**Search among crystals that contain tin for a specified effective electron mass**

This section searches 14 crystals that contain tin for one with an effective electron mass of 0.28 mₑ within 0.02 mₑ. Each candidate's effective electron mass is calculated in turn with mBJ, using VASP. Structural relaxation was carried out separately, with r2SCAN, before the present calculations were run. The band gap of each candidate is known from earlier calculations and is listed below.

```
candidate                  band gap (eV)
CdSi2SnO7 (C2)                       4.8
Ge3Sn3N8 (Pm)                        1.9
Li2SnO3 (Cmc2_1)                     3.9
Rb2SnPbF6 (P4/mmm)                   3.1
Si10GeSn5 (P2)                       0.5
ZrSnPb2O6 (Fm-3m)                    3.7
Hf2SiSnO8 (Cmm2)                     4.8
Ba3Ti2SnO9 (P4/mmm)                  2.7
HfSnO3 (cubic perovskite)            2.6
BaSrZrSnO6 (I-4)                     5.2
KScSn2O6 (Amm2)                      3.1
MgGe2SnO7 (C2)                       4.7
ZrSnPb2O6 (I4/m)                     3.4
Hf2Sn2SeS7 (Cm)                      1.0
```

Among crystals that contain tin, a larger band gap has mostly gone with a larger effective electron mass in earlier results. This trend is used to choose which candidate to try.

The first candidate is ZrSnPb2O6 (I4/m), whose effective electron mass comes out at 0.37 mₑ. Since the result is above the target, Ba3Ti2SnO9 is chosen next for its smaller band gap of 2.7 eV. Its result is 0.90 mₑ. The result for Ba3Ti2SnO9 moved away from the target, against the rule of thumb, so the band gap is evidently not the only factor. The search continues. With the value above the target, a candidate with a smaller band gap is needed, and Hf2Sn2SeS7 (1.0 eV) gives 0.28 mₑ. This meets the target of 0.28 mₑ to within tolerance, and the search among the crystals ends.